For Al3Ni2Pt (Fmm2), the strain along [100] under uniaxial stress is varied until the mean nearest-neighbour distance reaches 2.411 Å, within 0.002 Å. Each value comes from PBEsol in VASP 6.6.1. Runs are restricted to -2.4, -1.2, 0, +1.2 and +2.4 %, and no other settings can be requested.

The search begins at 0 %, with a result of 2.418 Å.

Stretching a crystal usually moves its atoms apart. With the value so far too high, the search continues at -2.4 %, which yields 2.401 Å.

From a linear estimate the target lies at about -1.0 %. Running at the nearest setting, -1.2 %, yields 2.410 Å.

With this result inside the tolerance, the search is complete.